To determine which of 12 crystals that contain hydrogen has a minimum direct gap of 5.352 eV (tolerance 0.100 eV), successive PBEsol calculations were performed in the unnamed plane-wave code, one candidate at a time.

Prior calculations have established the volume per atom of all the candidates, and we summarise them as follows.

```
candidate,volume per atom (Å³)
KCuH2O2 (C2),13.9
BaCaH4 (Pmn2_1),14.5
Ag2HIO (Pnma),20.3
AlHO2 (Pa-3),6.8
Cd2H2BrClO2 (P3m1),15.4
LiCuHBr (P3m1),14.4
NaCuH2O2 (C2),10.9
InHO2 (Pmn2_1),9.9
Li2HCl (R-3m),12.7
Sr2CaGa3Sn3H3 (R3),20.7
MgH2 (Pnma),8.1
MgZnH3F (Amm2),9.8
```

Among crystals that contain hydrogen, earlier results show that a larger volume per atom generally goes with a smaller minimum direct gap. This trend guided the choice of candidates. We began with BaCaH4, for which the minimum direct gap was calculated to be 2.876 eV. The result lies below the target. The next candidate, AlHO2, has a smaller volume per atom (6.8 Å³) and gave 5.420 eV. As the value lies within the tolerance, this is the crystal sought, found after two runs.